Which of the crystals that contain iron reaches the target net spin moment per atom

We ask which of 12 crystals that contain iron has a net spin moment per atom of 1.79 μB, within 0.05 μB, and calculate the net spin moment per atom one candidate at a time with TPSS in VASP 6.6.1. We take the crystal structures as relaxed with PBE and do not relax them again.

Earlier calculations give the density of states near the Fermi level of each candidate, as the table lists.

| candidate | DOS within 0.2 eV of the Fermi level (states/eV per atom) |
|---|---|
| Fe2NiRu (P4/mmm) | 1.531 |
| FeCo (C2/m) | 0.745 |
| Fe2Co2NiPd (P4/mmm) | 0.834 |
| FeCoNi2 (F-43m) | 1.094 |
| Y2AlFeO6 (Fm-3m) | 0.392 |
| Fe5NiGeSn (Amm2) | 0.615 |
| Mn2FeSiC (P4/mmm) | 0.766 |
| Fe3Ni5 (Pmm2) | 0.952 |
| Fe2Co3Ni2Pd (Pmm2) | 0.723 |
| Fe2Co2NiPt (P4/mmm) | 0.809 |
| SrCaFe2O6 (P4/mmm) | 0.216 |
| La2FeBiO6 (P-6m2) | 0.283 |

The search draws on earlier results for crystals that contain iron, in which the net spin moment per atom is mostly larger where the density of states near the Fermi level is higher.

Our first calculation, on La2FeBiO6, returns 0.44 μB. The value falls short, so we move to FeCoNi2, with a higher density of states near the Fermi level of 1.094 states/eV per atom. It returns 1.41 μB. From a linear estimate, the target lies at a density of states near the Fermi level of about 1.412 states/eV per atom. Among the candidates left, Fe2NiRu is closest with 1.531 states/eV per atom, giving 1.76 μB. That matches the target of 1.79 μB, and the search stops after three runs.